Tuning the density of TeO2 (P4_12_12) through the biaxial strain in the (001) plane

At which biaxial strain in the (001) plane does the density of TeO2 (P4_12_12) reach 5.63 g/cm³, to within 0.01 g/cm³? Calculations with r2SCAN in VASP answer the question. The available runs cover 0, +1, +2 and +3 % and nothing in between.

We start at 0 % and obtain 5.92 g/cm³.

The value so far is too high. Since stretching a crystal usually lowers its density, the next setting to try is +1 %, which gives 5.82 g/cm³.

The last two results, joined by a straight line, suggest about +2.9 %. At +3 %, the nearest setting on offer, the value is 5.63 g/cm³.

This result falls inside the tolerance, and the search stops here.

The table below lists every run described above, in the order in which it was made.

```
strain (%),density (g/cm³)
0,5.92
1,5.82
3,5.63
```